Crystals of four elements screened for a given mean nearest-neighbour distance

Among 11 crystals of four elements, we looked for a crystal with a mean nearest-neighbour distance of 2.5806 Å, within 0.0300 Å. Each candidate was calculated separately with r2SCAN in VASP 6.6.1.

The known mean atomic mass of each candidate is given below.

```
candidate           mean atomic mass (u)
CuPb2TeO6 (I4/m)                      70
Ga5InAs5P (Cm)                        72
BaSc2TiO6 (R32)                       37
Sr2Au3PdGe4 (Ibam)                   116
Cd5Hg3SeS7 (P3m1)                     92
MgZn2CoF8 (P-1)                       30
SiGeSe2S2 (P1)                        54
ZrHfTiO6 (P3m1)                       46
In3SbAsP (P3m1)                       95
TaNb7C4N4 (C2)                        58
TiPbBi2O6 (Pmm2)                      77
```

The choice of the next candidate followed earlier results for crystals of four elements, in which a higher mean atomic mass was mostly accompanied by a larger mean nearest-neighbour distance. MgZn2CoF8 was taken first, and its mean nearest-neighbour distance came out at 1.9957 Å. That was too low, so a crystal with a higher mean atomic mass came next: Cd5Hg3SeS7, whose mean atomic mass was 92 u. It gave 2.5613 Å. This was the crystal we had been looking for, and the search ended there.